Runs with HSE06@PBE in GPAW were used to locate the strain along the line at right angles to a shortest lattice vector under uniaxial stress at which the minimum direct gap of BiSbTe2Se (single layer) equals 1.367 eV to within 0.008 eV. All geometries come from an earlier relaxation with PBE. We can run the calculations at 0, +0.8, +1.6 and +3.2 % and at no other setting.

A first calculation at 0 % returns 1.420 eV.

The first result, taken at the outermost setting, exceeded the target. The search can only move one way from there, so +0.8 % followed, giving 1.395 eV.

Drawing a straight line through the last two results gives roughly +1.70 %. The next run is at +1.6 %, the nearest available setting, and gives 1.364 eV.

That meets the target within the tolerance, and the search ends there.